The goal here is to find, among 12 crystals that contain aluminium, a crystal with an effective hole mass of 0.275 mₑ, within 0.030 mₑ. Each candidate is calculated separately with PBE in VASP.

For each candidate we already have the band gap from previous calculations:

```
candidate    structure  band gap (eV)
ScAlAg2O4        P-3m1            1.6
Al3Ga2As5        I-4m2            1.0
ScAlN2          P4/mmm            0.7
Al2GaSb3          P3m1            0.4
YAl3N4            C2/m            1.8
Al2GaIn5P8        Amm2            1.0
AlGaAg2Se4         I-4            0.6
Al12Sb3As8P         Cm            1.3
LiAlSn2P4          I-4            1.1
YSc4AlInN7        Imm2            0.7
Sr4AlSbO8         C2/m            2.5
Sc3AlN4             Pm            1.0
```

For crystals that contain aluminium, a larger band gap has mostly gone together with a larger effective hole mass in earlier results, and this helps us decide which candidate to try.

A first calculation for Al2GaSb3 gives 0.084 mₑ.

Since the result is below the target, we look for a larger band gap. AlGaAg2Se4, at 0.6 eV, gives 0.239 mₑ.

The value falls short of the target, so we go to a larger band gap. For ScAlN2 (band gap 0.7 eV), the result is 0.288 mₑ.

The search ends here, as this crystal matches what we were looking for.